Which biaxial strain in the (001) plane gives Si2GeO6 (C222) a volume per atom of 15.05 Å³? The tolerance is 0.01 Å³. Runs with rigid-ion Morse in LAMMPS settle this. The permitted settings are 0, +0.75, +1.5 and +2.25 %. Runs at other settings are not possible.

Run one is at 0 %. It gives 14.89 Å³.

It is known that stretching a crystal usually gives it more volume. The value reached so far is too low. The next run therefore uses +1.5 %. Its result is 15.05 Å³. This value counts as a match for the target of 15.05 Å³. The search ends here.